**Exercise: screening crystals that contain hafnium for a target mean nearest-neighbour distance**

There are 14 candidates, all of them crystals that contain hafnium. We want one with a mean nearest-neighbour distance of 2.08 Å, accurate to 0.03 Å. The calculations use rev-vdW-DF2, run in CP2K.

The following table lists the mean atomic mass of each candidate, which is known beforehand.

| candidate | structure | mean atomic mass (u) |
|---|---|---|
| ZrHfO4 | Pc | 55.62 |
| HfReTe2S2 | P3m1 | 114.00 |
| ZrHf2Se6 | P-3m1 | 102.45 |
| ZrHfO4 | I-42m | 55.62 |
| Li2HfF6 | P-31m | 34.04 |
| HfWN2 | P-3m1 | 97.59 |
| HfSiO4 | Cmmm | 45.10 |
| ZrHfCN | P2/m | 73.93 |
| HfTiSn2Se3S5 | Pm | 71.75 |
| HfPbSO2 | P4/mmm | 89.95 |
| HfS2 | P6_3mc | 80.87 |
| ZrHfN2 | I4_1/amd | 74.43 |
| HfPt3Te4Se4 | P3m1 | 132.50 |
| HfAg2MoF12 | Cmmm | 44.88 |

Among crystals that contain hafnium, a higher mean atomic mass mostly goes with a larger mean nearest-neighbour distance. This is known from earlier results. It helps us choose the next candidate.

We start with HfAg2MoF12. The calculation gives 1.97 Å. Too low. Next comes ZrHfO4 (Pc), with a higher mean atomic mass of 55.62 u. It yields 2.06 Å. This lies within the tolerance. The search therefore stops at this crystal.